The question was at which biaxial strain in its plane the effective electron mass of Mo2Se3S (single layer) came to 0.52 mₑ, within 0.01 mₑ. This was answered by PBE calculations in FLEUR. The calculations started from structures already relaxed with r2SCAN. We could run the calculations at -0.75, 0, +0.75 and +1.5 %, and at no other settings.

The series began at -0.75 %, with a result of 0.55 mₑ. The result of the first run, made at an end of the range of settings, was too high. That left only the settings on one side. 0 % was tried next and gave 0.51 mₑ. That met the target within the tolerance. The search was closed after two runs.